SnS2 (P6_3mc): minimum direct gap against number of layers

Question: at which number of layers does the minimum direct gap of SnS2 (P6_3mc) reach 1.80 eV, within 0.02 eV? Calculations with rSCAN in VASP answer it. All crystal structures had been relaxed with another method, PBE+D3(BJ), before these runs. Settings are limited to 1, 2, 3 and 5 layers.

At 1 layer, the first run gives 2.15 eV. Because the first run already sits at the end of the available range and its result is too high, the search continues on the one remaining side with 2 layers, which yields 1.97 eV. The last step moved toward the target but fell short, so the next run is at 3 layers, further on. It gives 1.88 eV. Right direction, not far enough. Next is 5 layers, which gives 1.80 eV. This is within tolerance of the target, so the search ends.

All runs described above, in the order they were made:

```
layers	minimum direct gap (eV)
1	2.15
2	1.97
3	1.88
5	1.80
```